**Finding the strain along [1-100] under uniaxial stress that gives TiMoN2 (P-6m2) a target uniaxial stress**

I searched for the strain along [1-100] under uniaxial stress that gives TiMoN2 (P-6m2) a uniaxial stress of 5.1 GPa, accepting a deviation of 1.0 GPa. All runs used PBE with VASP 6.6.1. It should be said that the calculations are restricted to -2.4, -1.2, +1.2 and +2.4 %.

At −2.4 %, the calculation gives −10.8 GPa. At this point the result is too low. It is known that more stretching needs more tensile stress, so the search moves to −1.2 %. This gives −5.3 GPa. A straight line through the last two runs reaches the target at about +1.1 %. The nearest available setting is +1.2 %, which gave 5.0 GPa. With the result inside the tolerance, the search stops at this point.